### Reaching a target lattice parameter c in Zr2ZnInNi (Cmmm) by varying the pressure

Goal: a lattice parameter c of 3.3771 Å for Zr2ZnInNi (Cmmm), within 0.0040 Å, by choosing the pressure. Method: PBE, run in VASP 6.6.1. Runs are available only at 0, 2.5, 5 and 10 GPa.

The first run, at 0 GPa, gives 3.4571 Å. At this point the value is too high. A known fact helps here: pressure usually shortens the lattice parameters. It points the search toward 2.5 GPa. The value for 2.5 GPa is 3.4346 Å. A straight line through the last two runs reaches the target at about 8.9 GPa. The nearest available setting is 10 GPa. It gives 3.3749 Å. This falls within the tolerance. No further runs are needed.